Which of 15 crystals of two elements has a band gap of 5.411 eV, within 0.100 eV? Calculations with MS2 in GPAW 26.7.0, one candidate at a time, can find out. The structures themselves come from an earlier relaxation with r2SCAN+D3(BJ). Already on hand for all candidates is the mean atomic mass, given below.

| candidate | mean atomic mass (u) |
|---|---|
| CuTe (rock salt) | 95.57 |
| HBr (Cmc2_1) | 40.46 |
| HfS2 (CdI2 type) | 80.87 |
| BiS (P-3m1) | 120.52 |
| GaSe (P-6m2) | 74.35 |
| GaS (P-6m2) | 50.89 |
| PtSe2 (CdI2 type) | 117.67 |
| InSe (C2/m) | 96.90 |
| AsS (P-3m1) | 53.49 |
| TaSe2 (CdI2 type) | 112.96 |
| CdBr2 (R-3m) | 90.74 |
| HfTe2 (R-3m) | 144.56 |
| SnSe2 (CdI2 type) | 92.22 |
| GaSe (C2/m) | 74.35 |
| TiSe2 (CdI2 type) | 68.60 |

Guided by earlier results for crystals of two elements, the search relies on the finding that those with a higher mean atomic mass mostly show a smaller band gap.

The search starts with AsS, which gives 0.227 eV. Below the target, then. Next in line is HBr, chosen for its lower mean atomic mass of 40.46 u, and it gives 5.427 eV. That matches the target of 5.411 eV, so this crystal is the one sought.